Calculations with HSE06@PBE in GPAW are used to answer one question: at which strain along [010] under uniaxial stress does AlGa2InO6 (Cm) reach a minimum direct gap of 4.00 eV, within 0.01 eV? A different method, PBEsol, was used to relax the structures first. The choice is restricted. Runs are possible at 0, +1, +2 and +3 %, and not at values in between.

The search begins at +1 %, and this run gives 4.03 eV. The result is too high, but one point alone does not show the direction. A second run at +3 % gives 3.93 eV.

The last two runs define a straight line. It meets the target at about +1.6 %, so we take the nearest setting, +2 %. The result is 3.98 eV. No setting gives a result within the tolerance. The target, 4.00 eV, lies between the results for the neighbours +1 % and +2 %. The closer of these is +2 %, at 3.98 eV. If we interpolate linearly, the target would be reached at about +1.6 %.